Among 11 films that contain tin, we seek a crystal whose ionisation energy equals 5.70 eV to within 0.10 eV. Candidates are calculated one after the other with PBE, using GPAW.

The mean nearest-neighbour distance of each candidate is known from earlier calculations and is listed in the following table.

| candidate | crystal structure | film | mean nearest-neighbour distance (Å) |
|---|---|---|---|
| BaAg2SnS4(001) | I222 | 12.5 Å | 2.5406 |
| Si2SnO6(001) | C2/c | 5.1 Å | 1.6971 |
| SiSnC2(11-20) | P6_3mc | 5.0 Å | 1.8513 |
| BaSnF6(11-20) | R-3 | 3.8 Å | 2.0772 |
| SnS2(001) | Fd-3m | 5.3 Å | 2.4943 |
| SnPb2TeS2(11-20) | P3m1 | 8.7 Å | 2.7558 |
| SnGeSiC(11-20) | P3m1 | 3.7 Å | 2.0077 |
| Li2MgGe2Sn(11-20) | R3m | 4.5 Å | 2.6819 |
| Ge2SnPb(11-20) | P3m1 | 4.5 Å | 2.6825 |
| MgSnAs2(11-20) | R3m | 6.4 Å | 2.5792 |
| GeSnTeSe(11-20) | R3m | 6.3 Å | 2.6619 |

The selection relies on a trend found earlier for films that contain tin: a larger mean nearest-neighbour distance mostly accompanies a lower ionisation energy.

For SnPb2TeS2(11-20), the first candidate, the calculation gives 4.44 eV. Since the value is too low, the search moves to a smaller mean nearest-neighbour distance and takes SnS2(001) (2.4943 Å), which yields 5.94 eV. A straight line through the two latest results reaches the target at a mean nearest-neighbour distance near 2.5361 Å. With 2.5406 Å, BaAg2SnS4(001) is the nearest remaining candidate and gives 4.97 eV. The search ends without a match. Judging by the results so far and by the rule that guided the search, the wanted crystal should have a mean nearest-neighbour distance between 2.4943 Å and 2.5406 Å, yet none of the untried candidates falls in that interval. The closest result was that of SnS2(001), at 5.94 eV.